Let us find, among 16 films that contain scandium, one whose minimum direct gap is 1.44 eV within 0.10 eV. We calculate the candidates one by one with PBE in VASP.

We start from the mean nearest-neighbour distance of the candidates, which earlier calculations provide:

```
candidate         crystal structure                     film  mean nearest-neighbour distance (Å)
Sc2GeTe2Se2(100)               Imm2                    5.7 Å                               2.6352
YSc2N3(010)                    Immm                    9.4 Å                               2.2370
Sc2Si2O7(110)                  C2/m                   10.3 Å                               1.7208
LaLu2ScO6(11-20)                  –   8 Å, Sc at the surface                               2.0941
ScCoTe(110)            half-Heusler                   10.7 Å                               2.5291
CuScO2(11-20)              P6_3/mmc                    4.9 Å                               1.8939
ScCuS2(11-20)                  P3m1                    7.5 Å                               2.3148
YScO3(11-20)                   P3m1                    5.3 Å                               2.0491
YSc4N5(001)                    I4/m                    4.6 Å                               2.1512
ScN(110)                  rock salt                    6.4 Å                               2.0818
YSc2GaIn2N6(110)                  –  10 Å, Ga at the surface                               2.1602
ScAgS2(11-20)                   R3m                    7.5 Å                               2.4356
ScInCdO4(11-20)                 R3m                    5.2 Å                               2.0624
LaScO3(001)                    Pnma                    5.7 Å                               2.1034
ScZnInO4(11-20)                 R3m                    3.4 Å                               1.9824
Sc4InN5(100)                   I4/m                    7.2 Å                               2.1188
```

For films that contain scandium, earlier results show the mean nearest-neighbour distance and the minimum direct gap mostly moving in opposite directions, so a larger mean nearest-neighbour distance suggests a smaller minimum direct gap. That guides our choice. We start with ScZnInO4(11-20), which gives 2.25 eV. That's above the target. Next is YSc4N5(001), whose mean nearest-neighbour distance is larger at 2.1512 Å, and it gives 0.58 eV. The last two results define a straight line that meets the target at a mean nearest-neighbour distance of around 2.0643 Å. The nearest remaining crystal is ScInCdO4(11-20) (2.0624 Å), which gives 1.37 eV. That matches the target of 1.44 eV, so the search ends with this crystal.